A search over strain along [0001] under uniaxial stress for a target mean nearest-neighbour distance of GaN (wurtzite)

We determine the strain along [0001] under uniaxial stress for which the mean nearest-neighbour distance of GaN (wurtzite) equals 1.9431 Å within 0.0009 Å, and we do so by running AM05 calculations in SIESTA. For this question, the available settings are -3, -2, -1 and 0 %, and we cannot compute any values in between.

The search starts at 0 %, where the result is 1.9532 Å. So far the result is too high. We know that stretching a crystal usually moves its atoms apart. This points to -2 %, which yields 1.9433 Å. The search stops here, with two runs in total, because this value matches 1.9431 Å closely enough.